### Selection among crystals that contain magnesium by effective electron mass

The target is an effective electron mass of 0.231 mₑ, within 0.008 mₑ. The candidates are 9 crystals that contain magnesium. One candidate at a time is calculated with PBEsol in GPAW. Earlier calculations provide the band gap for all candidates. The table gives them.

```json
[
  {"candidate": "Mg2ZrTiO6 (Fm-3m)", "band gap (eV)": 1.182},
  {"candidate": "Cs2MgCdBr6 (P-6m2)", "band gap (eV)": 3.173},
  {"candidate": "Mg6TeSeS4 (R3)", "band gap (eV)": 2.566},
  {"candidate": "Mg3ZnF8 (Pmmm)", "band gap (eV)": 5.317},
  {"candidate": "Mg2Cd3Te3Se2 (Cm)", "band gap (eV)": 1.058},
  {"candidate": "MgInS2I (P2/m)", "band gap (eV)": 0.957},
  {"candidate": "Mg3CdO4 (P3m1)", "band gap (eV)": 1.171},
  {"candidate": "YMgNO (P4/mmm)", "band gap (eV)": 0.983},
  {"candidate": "MgZn2S3 (Imm2)", "band gap (eV)": 2.415}
]
```

The choice of candidate follows a rule for crystals that contain magnesium. In earlier results, a larger band gap mostly came with a larger effective electron mass. The calculation for Mg2Cd3Te3Se2 comes first. Its effective electron mass is 0.110 mₑ. The result falls short. Next comes MgZn2S3, with a larger band gap of 2.415 eV. The calculation gives 0.196 mₑ. The last two results, joined by a straight line, suggest a band gap of about 2.967 eV. Among those left, Cs2MgCdBr6 (3.173 eV) is closest, and it gives 0.376 mₑ. If the last two results are joined by a straight line, the target corresponds to a band gap of roughly 2.562 eV. Among those not yet calculated, Mg6TeSeS4 (2.566 eV) is nearest, and the result is 0.233 mₑ. This is the crystal sought. The search stops after four runs.